We want a crystal with a shear modulus of 46.2 GPa, to within 7.0 GPa, from a list of 8 crystals of space group P3m1. The calculations, with PET-MAD-S 1.6 in UPET, go one candidate at a time.

Previous calculations have established the mean nearest-neighbour distance of every candidate. These values are collected in the following table.

```
candidate	mean nearest-neighbour distance (Å)
TiTa2Nb3N6	2.21
CdHg2Te2Se	2.76
Al3AsP2	2.38
TiNb2MoN4	2.18
GaIn2N3	2.05
ScAl2Ga3N6	1.93
Zr4Ge3Sn	2.70
SnPb2TeS2	3.01
```

In earlier results for crystals of space group P3m1, the mean nearest-neighbour distance and the shear modulus have mostly moved in opposite directions, so that a larger mean nearest-neighbour distance meant a lower shear modulus. The search follows this trend.

For Zr4Ge3Sn, tried first, the shear modulus is 14.9 GPa. Since the value falls short, the search moves to Al3AsP2, whose mean nearest-neighbour distance of 2.38 Å is smaller. It gives 44.8 GPa. With this, the target of 46.2 GPa is met within the tolerance, and the search among the crystals is over.